Task: find which of 16 arsenic-doped crystals that contain sulfur has a maximum gap near the Fermi level of 0.49 eV, within 0.02 eV. The maximum gap near the Fermi level is calculated for one candidate at a time with PBE+D3(BJ) in VASP 6.6.1.

Starting point: change in volume per atom per candidate, from earlier calculations.

| candidate | crystal structure | defect | change in volume (%) |
|---|---|---|---|
| W2SeS3 | Pmn2_1 | As-doped, cell of 24 atoms | -0.9 |
| WMo2Se3S3 | Cm | As-doped, cell of 27 atoms | -1.1 |
| CrWSe2S2 | P3m1 | As-doped, −2% biaxial strain in the (0001) plane, cell of 24 atoms | -1.0 |
| WTeS | P-3m1 | As-doped, −2.25% biaxial strain in the (0001) plane, cell of 24 atoms | -1.5 |
| SiS2 | Ibam | As-doped, cell of 36 atoms | 0.2 |
| W3MoSe4S4 | P-6m2 | As-doped, cell of 36 atoms | -0.5 |
| Al8Se7S | P3m1 | As-doped, cell of 64 atoms | -0.3 |
| WMoSe2S2 | Pm | As-doped, cell of 24 atoms | -1.3 |
| W2Mo2Se3S5 | P3m1 | As-doped, cell of 36 atoms | -0.6 |
| Sn4SeS7 | P3m1 | As-doped, cell of 36 atoms | -1.2 |
| Mo2SeS3 | P3m1 | As-doped, cell of 24 atoms | -0.4 |
| WMoS4 | P-6m2 | As-doped, cell of 24 atoms | -0.2 |
| WMo3S8 | Pmm2 | As-doped, cell of 24 atoms | -0.3 |
| HfSeS | P3m1 | As-doped, cell of 27 atoms | -0.9 |
| SnSeS | P3m1 | As-doped, cell of 27 atoms | -2.1 |
| W4Se7S | P3m1 | As-doped, cell of 36 atoms | -0.3 |

For arsenic-doped crystals that contain sulfur, earlier results link a larger change in volume per atom to a mostly larger maximum gap near the Fermi level. The next candidate is chosen on that basis.

First candidate: As-doped WTeS. Calculated maximum gap near the Fermi level: 0.24 eV. Too low. Moving to a larger change in volume per atom, As-doped CrWSe2S2 (-1.0 %) is calculated and yields 0.25 eV. The result is too low. As-doped W3MoSe4S4, with a larger change in volume per atom (-0.5 %), follows and gives 0.63 eV. Linear estimate from the last two points: change in volume per atom about -0.7 %. The closest remaining candidate is As-doped W2Mo2Se3S5, at -0.6 %, which yields 0.49 eV. This is the crystal that was looked for, and the search ends.